At which strain along [110] under uniaxial stress does the uniaxial stress of NaGe5 (P-42_1m) reach -2.9 GPa, within 0.3 GPa? r2SCAN calculations in VASP answer this. The answer is limited to the computed settings, which are -2, -1, +1 and +2 %.

First run: -1 %, giving -1.4 GPa.

So far the value is too high. It is known that more stretching needs more tensile stress. Accordingly -2 % is tried next and yields -2.8 GPa.

The result meets the target of -2.9 GPa within the tolerance. The search is complete.